For CaC2 (I4/mmm), the question was at which strain along [110] under uniaxial stress its uniaxial stress would equal −1.52 GPa, within 0.30 GPa. It was answered with PW91 calculations run in VASP. Only -3, -1.5, +1.5 and +3 % were available as settings for the runs.

The starting point was −3 %, where the value came out as −3.39 GPa. At this point the result was too low. It is known that more stretching needs more tensile stress, so the search moved to −1.5 %. This gave −1.55 GPa. Since this lay within the tolerance, the search was complete.